# The volume per atom of CeDyFe2Si2 (P4mm) as a function of biaxial strain in the (001) plane

At which biaxial strain in the (001) plane does CeDyFe2Si2 (P4mm) have a volume per atom of 17.89 Å³, within 0.02 Å³? Calculations with PET-OMat-S in UPET provide the answer. We cannot choose the setting freely, because runs are possible only at -1, -0.5, 0, +0.5 and +1 %.

At 0 %, the starting point, the result is 17.83 Å³.

As stretching a crystal usually gives it more volume, and the present value is too low, the search moves towards +1 %. With this setting we obtain 18.02 Å³.

A straight line through the last two runs reaches the target at about +0.32 %. The nearest setting available is +0.5 %, which gives 17.92 Å³.

The settings 0 % and +0.5 % are neighbours in the available range, and the target of 17.89 Å³ lies between their results, yet neither result falls within the tolerance. The closer of the two is +0.5 %, with 17.92 Å³. A straight line between the two results reaches the target at about +0.33 %.